This section follows a search among 14 films that contain phosphorus for a minimum direct gap of 1.14 eV, within 0.06 eV, in which the candidates are calculated one at a time with r2SCAN+D3(BJ) in the unnamed plane-wave code.

For each of the candidates, the mean nearest-neighbour distance has been determined in previous calculations. The values are as follows.

| candidate | crystal structure | film | mean nearest-neighbour distance (Å) |
|---|---|---|---|
| AlGa4P5(100) | Imm2 | 7.8 Å | 2.3253 |
| AlGa2P3(100) | Imm2 | 11.7 Å | 2.3321 |
| Ca2PN3(001) | Cmce | 5.6 Å | 1.8537 |
| Ga3Sb2P(010) | Imm2 | 18.7 Å | 2.4507 |
| BeSnP2(110) | I-42d | 3.8 Å | 2.1910 |
| LiZnP(110) | half-Heusler | 14.2 Å | 2.4195 |
| In5AsP3N(010) | Imm2 | 8.2 Å | 2.4181 |
| In6SbAs2P3(10-10) | P31m | 6.5 Å | 2.5654 |
| ZnP2(100) | Pna2_1 | 18.4 Å | 2.2210 |
| Al2GaAsP2(010) | Imm2 | 5.9 Å | 2.3571 |
| GaInP2(11-20) | P3m1 | 4.0 Å | 2.3377 |
| Al2SbP(11-20) | R3m | 18.5 Å | 2.4276 |
| Si6P2N4O3(010) | – | 8 Å, P at the surface | 1.6984 |
| BaCdPF(100) | P4/nmm | 6.6 Å | 2.5490 |

Earlier results for films that contain phosphorus show that those with a larger mean nearest-neighbour distance mostly have a smaller minimum direct gap. This guides the choice among the candidates.

For the first candidate, ZnP2(100), the minimum direct gap is found to be 1.86 eV. This is too high, so a crystal with a larger mean nearest-neighbour distance comes next: BaCdPF(100), whose mean nearest-neighbour distance is 2.5490 Å. It gives 1.12 eV. The value lies within the tolerance, so this is the crystal the search was meant to find.